At which pressure does the volume per atom of Ti3Nb2V2N7 (R3m) equal 9.2 Å³, within 0.1 Å³? SevenNet-l3i5 calculations in SevenNet 0.13.0 are used to answer this. Runs are available at 0, 5, 10 and 20 GPa and at no intermediate or further settings.

The first calculation is done at 0 GPa and gives 9.8 Å³.

The result so far is too high. Since pressure lowers the volume per atom, the next run used 10 GPa, which gave 9.5 Å³.

Drawing a straight line through the last two points puts the target near 20.0 GPa. The run at 20 GPa, the nearest available setting, gives 9.2 Å³.

This is sufficiently close to the target of 9.2 Å³, so the search ends after three runs.

The following table gives every run described above, in the order performed.

```
pressure (GPa)  volume per atom (Å³)
0                                9.8
10                               9.5
20                               9.2
```